### Crystals that contain hafnium: identification of a crystal with a specified mean nearest-neighbour distance

Which of 13 crystals that contain hafnium has a mean nearest-neighbour distance of 2.24 Å within 0.02 Å? To answer this, the mean nearest-neighbour distance was calculated candidate by candidate using PBE in VASP 6.6.1. For all candidates, the mean atomic mass is already known and is given in the following table.

```
candidate      structure  mean atomic mass (u)
Hf2TiMoN4            R3m                 69.60
Hf3NbN4             C2/c                 85.55
MgHf11Si8           P4/m                110.62
ZrHfO4              Pmmn                 55.62
HfO2              P2_1/c                 70.16
YHfCoNi           Pmc2_1                 96.26
Hf2Ti3O10           R-3m                 44.04
Hf3GeO8             C2/m                 61.34
Y2Sc2ZrHfO10          Cm                 43.59
HfCo2RhIr3As4       Amm2                115.96
Hf3Ni2Si3           Cmcm                 92.14
Sr3Hf2O7          I4/mmm                 60.99
LaHfNO2             Pmma                 72.68
```

Within crystals that contain hafnium, earlier results link a higher mean atomic mass to a larger mean nearest-neighbour distance in most cases. The candidates were chosen on this basis.

The search starts with LaHfNO2, which gives 2.16 Å. The result is too low. The next candidate, Hf3NbN4, has a higher mean atomic mass (85.55 u) and gives 2.23 Å. This crystal is the one sought, and the search ends after two runs.